To find a crystal with a maximum zone-centre phonon frequency without LO shift of 357.3 cm⁻¹, within 10.0 cm⁻¹, candidates from a set of 15 crystals of space group P4/mmm are calculated one by one. The calculations use PET-OMat-S in UPET 0.3.1. Listed below is the mean nearest-neighbour distance for each candidate, known from calculations carried out earlier.

| candidate | mean nearest-neighbour distance (Å) |
|---|---|
| MnAl2Ni3 | 2.50 |
| CoCu2Ag | 2.55 |
| In4NiPd | 2.73 |
| Al4GaCu5 | 2.60 |
| YScN2 | 2.36 |
| YBi2O4F | 2.38 |
| FeCo6Pt | 2.51 |
| Al2Mo | 2.67 |
| Fe5Co2Ni2Pd | 2.48 |
| Y2GaAg | 3.11 |
| CoNi6Pd | 2.48 |
| TiTaAl6 | 2.72 |
| TaCrC2 | 2.16 |
| HfGeN2 | 2.25 |
| Al3Cu | 2.66 |

Among crystals of space group P4/mmm, earlier results suggest that the maximum zone-centre phonon frequency without LO shift mostly falls as the mean nearest-neighbour distance rises. The search uses this to choose the next candidate.

TaCrC2 is calculated first, with a result of 643.0 cm⁻¹. To bring the result down, the search picks a crystal with a larger mean nearest-neighbour distance: Al4GaCu5 (2.60 Å). It gives 353.8 cm⁻¹. With this result the search is complete. It took two runs in total.